We seek, among 13 films that contain chlorine, one with an electron affinity of 4.093 eV (tolerance 0.100 eV). Candidates are calculated one by one with PBE+D3(BJ) in VASP. The crystal structures had previously been relaxed with PBEsol.

From earlier calculations, the band gaps of the candidates are as follows.

| candidate | crystal structure | film | band gap (eV) |
|---|---|---|---|
| Cu5Br2Cl3(110) | – | 9 Å, Br at the surface | 1.125 |
| KCl(001) | rock salt | 9.3 Å | 5.016 |
| Cd2PCl(11-20) | P3m1 | 4.3 Å | 1.980 |
| BaCl2(010) | Pnma | 9.3 Å | 5.079 |
| Cu5Cl3F2(110) | – | 9 Å, F at the surface | 0.705 |
| Na2BrCl(110) | P4/mmm | 8.7 Å | 4.664 |
| Mg2BrCl3(11-20) | P-6m2 | 10.8 Å | 3.019 |
| CsRbCl2(110) | P4/mmm | 13.5 Å | 4.629 |
| KClO4(001) | Pnma | 10.9 Å | 5.593 |
| CuCl(11-20) | wurtzite | 3.7 Å | 1.673 |
| Rb2CdCl4(100) | I4/mmm | 13.0 Å | 3.215 |
| Cu5I2Cl3(110) | – | 9 Å, I at the surface | 0.865 |
| Na3Ag2Cl5(010) | Immm | 11.0 Å | 2.160 |

Earlier results suggest that, for films that contain chlorine, a larger band gap usually comes with a smaller electron affinity, so we choose accordingly.

Starting with CuCl(11-20), the calculated electron affinity is 3.125 eV. Since the value falls short of the target, we choose a smaller band gap: Cu5Cl3F2(110) (0.705 eV), which gives 4.045 eV. This is the crystal we were looking for, so the search ends here.